Finding a target ionisation energy among films that contain zirconium

Which of 12 films that contain zirconium has an ionisation energy of 3.955 eV, within 0.100 eV? This is answered by calculating the ionisation energy of one candidate at a time, with PBE in Quantum ESPRESSO 7.5. Listed below is the mean nearest-neighbour distance for each candidate, known from calculations carried out earlier.

| candidate | crystal structure | film | mean nearest-neighbour distance (Å) |
|---|---|---|---|
| Zr2NiPtSn2(11-20) | R3m | 4.4 Å | 2.5522 |
| ZrO2(100) | P4_2/nmc | 9.1 Å | 2.0652 |
| Zr2HfTiO8(010) | Cmmm | 6.8 Å | 1.9628 |
| CaZrBi2(11-20) | R-3m | 8.6 Å | 2.9863 |
| Zr3S2O4(100) | – | 7 Å, S at the surface | 2.1445 |
| CaZrO3(100) | Pnma | 11.6 Å | 2.0906 |
| BaSrZr2O6(100) | I-42m | 5.9 Å | 2.1195 |
| ZrGeTe4(110) | Cmc2_1 | 7.7 Å | 2.7415 |
| BaCaZr2O6(100) | Imm2 | 8.9 Å | 2.1180 |
| CaZrSb2(11-20) | R-3m | 8.4 Å | 2.9111 |
| ZrSnO4(001) | I4_1/amd | 3.4 Å | 1.8305 |
| Sr2ZrHfO6(001) | P2_1/c | 5.9 Å | 2.0902 |

Among films that contain zirconium, earlier results suggest that the ionisation energy mostly falls as the mean nearest-neighbour distance rises. The search uses this to choose the next candidate.

First, ZrGeTe4(110) is calculated. Its ionisation energy is 4.735 eV. That is above the target. The next candidate therefore has a larger mean nearest-neighbour distance: CaZrBi2(11-20), at 2.9863 Å, which gives 3.853 eV. Drawing a straight line through the last two points gives a mean nearest-neighbour distance of roughly 2.9580 Å for the target, and the nearest remaining candidate, CaZrSb2(11-20) (2.9111 Å), yields 4.009 eV. This crystal meets the target of 3.955 eV, which ends the search.